**Band gap across crystals that contain gallium: finding a crystal with a set value**

Among 10 crystals that contain gallium, we search for one with a band gap of 1.4 eV within 0.1 eV, calculating each candidate separately with PBEsol in GPAW. These values were computed on structures relaxed beforehand with PBE. The table gives the known mean atomic mass of the candidates.

| candidate | structure | mean atomic mass (u) |
|---|---|---|
| Al2GaP3O12 | C2 | 22.7 |
| GaNi3Hg2 | P4/mmm | 107.8 |
| ScGa2InN4 | Pm | 44.4 |
| AlGa5N6 | Cm | 38.3 |
| Ga4In4As3P5 | Cm | 69.9 |
| AlGaPN | Pmm2 | 35.4 |
| Ga3InN4 | Cm | 47.5 |
| Ga3AlAs4 | P3m1 | 67.0 |
| Al2GaInSb4 | Cm | 90.7 |
| AlGa3Sb3As | Amm2 | 84.5 |

Earlier results for crystals that contain gallium show that those with a higher mean atomic mass mostly have a smaller band gap. This guides the choice of the next candidate.

1. To start, we take AlGa3Sb3As, which gives 0.0 eV.
2. As the value falls short of the target, the next candidate should have a lower mean atomic mass. This is Ga3AlAs4, at 67.0 u, which gives 0.4 eV.
3. Drawing a straight line through the last two points suggests a mean atomic mass of roughly 23.3 u. We take Al2GaP3O12, with 22.7 u, and obtain 4.9 eV.
4. From a linear estimate, the target corresponds to a mean atomic mass near 57.2 u. The closest remaining crystal is Ga3InN4, at 47.5 u, and its result is 0.9 eV.
5. The last two results, joined by a straight line, point to a mean atomic mass of about 44.4 u. Nearest among those left is ScGa2InN4 (44.4 u), which yields 1.4 eV.

With this crystal the search ends after five runs.